# Matching a wanted mean nearest-neighbour distance within a set of crystals that contain nickel

The task is to find, among 12 crystals that contain nickel, a crystal with a mean nearest-neighbour distance of 1.69 Å, within 0.02 Å. We calculate the mean nearest-neighbour distance for one candidate after another, with MACE-MPA-0 in MACE.

We already know the mean atomic mass of each crystal, and the table gives these values.

\begin{tabular}{lrr}
\hline
candidate & structure & mean atomic mass (u) \\
\hline
Ni4PtSi3 & R3 & 64.3 \\
MnNi6O8 & Fm-3m & 35.7 \\
Ni2Cu & I4/mmm & 60.3 \\
Fe2Ni3 & R-3m & 57.6 \\
NiC & Cmcm & 35.4 \\
Ni5Sn & R32 & 68.7 \\
Al2NiPt & Pmmm & 76.9 \\
NiPtAsI & P3m1 & 113.9 \\
Ni3PtPb4 & R3m & 150.0 \\
VNi2Sn & Heusler & 71.8 \\
ZrNi2PtSi4 & Pm & 64.5 \\
InFeCo4NiSb & R-3m & 73.4 \\
\hline
\end{tabular}

For crystals that contain nickel, earlier results suggest a simple trend: the mean atomic mass and the mean nearest-neighbour distance tend to rise together, so a higher mean atomic mass mostly means a larger mean nearest-neighbour distance. We let this trend guide the search. For Ni2Cu, the first crystal we calculate, the mean nearest-neighbour distance is 2.48 Å. That lies above the target, so we look for a lower mean atomic mass. The choice is NiC, whose mean atomic mass is 35.4 u, and the result is 1.70 Å. This crystal is the one we were looking for, so the search ends here.